# A target heat capacity at 300 K among crystals that contain ruthenium

We want to find, among 15 crystals that contain ruthenium, a crystal whose heat capacity at 300 K is 24.7 J/(K·mol of atoms), allowing 0.1 J/(K·mol of atoms). The heat capacity at 300 K is calculated for one candidate after another with PBEsol in VASP.

Earlier calculations give the volume per atom of each candidate, as listed below.

| candidate | volume per atom (Å³) |
|---|---|
| LuZrRu2 (Heusler) | 17.25 |
| Ti4BeRu3 (Im-3m) | 13.84 |
| Ga2Ru (Fddd) | 13.86 |
| RuSe2 (Pa-3) | 17.28 |
| LaRu2As2 (I4/mmm) | 18.28 |
| Al2Ru (Fddd) | 13.71 |
| Co2RuSi3 (P4/mmm) | 11.08 |
| TaNbRu2Sb2 (P-4m2) | 19.13 |
| In2Ru (Fddd) | 17.99 |
| NbAlRu2 (P4/mmm) | 14.32 |
| AlRu (CsCl type) | 13.18 |
| TaRuN (P4/nmm) | 11.79 |
| Al3NiRhRu (P4mm) | 12.72 |
| LaRu3B2 (P6/mmm) | 13.30 |
| Al3Ru2 (I4/mmm) | 13.46 |

We are guided by earlier results for crystals that contain ruthenium, in which those with a larger volume per atom mostly show a higher heat capacity at 300 K.

1. We start with LuZrRu2, which gives 24.4 J/(K·mol of atoms).
2. Too low. The next candidate, In2Ru, has a larger volume per atom of 17.99 Å³ and gives 24.7 J/(K·mol of atoms).

This crystal satisfies the requirement, and we can stop after two runs.